We look for the share of Si replaced by Pb that brings the Debye temperature of Si3GeSnC3 (Pmm2) to 344.78 K, with a tolerance of 10.00 K. The calculations use MACE-MPA-0 as implemented in MACE. Runs can be carried out at 0, 33.3, 66.7 and 100 % but not in between or beyond these settings.

The search begins at 0 %, with a result of 502.81 K.

Next came 33.3 %, which gave 338.45 K. It was chosen because the first run, made at the outermost setting, had produced a value that was too high, leaving only the settings on one side.

The result falls within the tolerance, which completes the search in two runs.